Using PBE in the unnamed plane-wave code, I looked for the strain along [110] under uniaxial stress at which the maximum zone-centre phonon frequency without LO shift of HfGeO4 (I4_1/a) equals 740.33 cm⁻¹ to within 0.40 cm⁻¹. I could only run the calculations at 0, +0.75, +1.5 and +2.25 %, so the answer has to come from those settings.

I began with 0 %, which gives 748.67 cm⁻¹. At the edge of the available range, the first setting gives a value above the target. The search is thus restricted to one side. Setting +1.5 % is tried next and yields 742.71 cm⁻¹.

A straight line through the last two runs reaches the target at about +2.10 %. The nearest setting available is +2.25 %, and it gives 740.49 cm⁻¹. Since this is within the tolerance, there was no need for another run.